## The mean nearest-neighbour distance of crystals that contain ruthenium and the choice of one crystal to match a target

Out of 10 crystals that contain ruthenium, the aim was to find one with a mean nearest-neighbour distance of 2.46 Å, allowing 0.01 Å. Candidates were calculated one after another with MACE-MPA-0 in MACE 0.3.16.

The mean atomic mass of each candidate was already known and was listed in the table below.

```
candidate          mean atomic mass (u)
Al2CuRu (Cmme)                       55
TaAl3Ru2 (P4mm)                      77
AlCoCuRu (F-43m)                     63
Sc3RuC4 (Immm)                       35
CuAgIrRu (P3m1)                     116
Zr3CoRuWSi3 (Pm)                     78
Co2NiRu2Si10 (Cm)                    44
ZnNi3Ru2 (P4/mmm)                    74
PtRu2 (R32)                         132
PdRuSi4 (R-3m)                       53
```

The choice was guided by earlier results for crystals that contain ruthenium: among them, a higher mean atomic mass mostly came with a larger mean nearest-neighbour distance.

1. A first run was made for CuAgIrRu, giving 2.66 Å.
2. Since the last result was too high, a candidate with a lower mean atomic mass was taken. For Zr3CoRuWSi3 (78 u), 2.54 Å was obtained.
3. Treating the last two results as lying on a straight line suggested a mean atomic mass of about 53 u, so PdRuSi4, with 53 u, was calculated next, yielding 2.46 Å.

The value was close enough to 2.46 Å, and the search stopped with this crystal.